Searching among films that contain aluminium for a given ionisation energy

Among 12 films that contain aluminium, we seek one with an ionisation energy of 5.717 eV (within 0.080 eV). Candidates are calculated singly, with r2SCAN+D3(BJ) in VASP, until one meets this. The geometries were not relaxed with the method used here but beforehand with PBEsol. The following table shows the band gap of the candidates, as found in earlier calculations.

```
candidate        crystal structure                     film  band gap (eV)
Al6As5P(010)                    Cm                   18.0 Å          1.276
Al2GaSb2As(100)               Imm2                    8.5 Å          1.080
AlGaAsN(11-20)                 R3m                    7.1 Å          0.713
Al2SbP(11-20)                 P3m1                    8.2 Å          1.490
Al4C3(11-20)                  R-3m                    8.3 Å          1.215
Al3GaO6(0001)                    –   9 Å, Ga at the surface          4.612
AlGaO3(100)                      –  12 Å, Al at the surface          3.857
Al2InAsP2(010)                Imm2                   12.0 Å          1.065
Al3As2P(11-20)                P3m1                    7.9 Å          1.496
Al2Ga2InP5(100)              I-4m2                    5.9 Å          0.414
AlGa2InO6(100)                   –  12 Å, In at the surface          2.974
Al2BAs2P(010)                    –   11 Å, P at the surface          0.934
```

Since earlier results for films that contain aluminium show the ionisation energy mostly to be higher when the band gap is larger, the candidates are chosen with this in mind.

First, Al2BAs2P(010) is calculated, giving 4.895 eV.

Since the value falls short of the target, the next candidate should have a larger band gap. This is AlGa2InO6(100), at 2.974 eV, which yields 6.864 eV.

The last two results, taken on a straight line, point to a band gap of about 1.786 eV. We therefore take Al3As2P(11-20), whose band gap of 1.496 eV is nearest, and obtain 5.776 eV.

This is the crystal that was sought, so the search stops after three runs.